**Search over biaxial strain in the (001) plane for a target density of InAg (C2/m)**

Task: find the biaxial strain in the (001) plane at which InAg (C2/m) has a density of 8.631 g/cm³ (tolerance 0.020 g/cm³). Calculations are run with r2SCAN+SOC in the unnamed code. The available settings are limited to -1.5, 0, +1.5 and +3 %.

At 0 %, 8.783 g/cm³ is obtained. Because stretching a crystal usually lowers its density, and the value obtained so far is too high, the search was moved to +3 %. This run gave 8.508 g/cm³.

By a straight line through the two latest results, the target lies at about +1.7 %. The run at +1.5 %, nearest to it, gives 8.637 g/cm³. The result lies within the tolerance of the target, so the search was ended after three runs.